At which strain along [1-100] under uniaxial stress does the uniaxial stress of Pd2Si (P-62m) reach -1.15 GPa? We allow a tolerance of 0.20 GPa and find the answer with PET-MAD-S 1.6 calculations in UPET. Only the following settings are open to us for calculations: -2.4, -1.2, +1.2 and +2.4 %. Any answer must come from one of these.

As a starting point we choose +1.2 %, and the calculation gives 1.07 GPa. The value so far is too high. We know that more stretching needs more tensile stress, so the next setting should lie on the side this points to. We try -1.2 %, which gives -1.14 GPa. Because this is within the tolerance, the search is finished after two runs.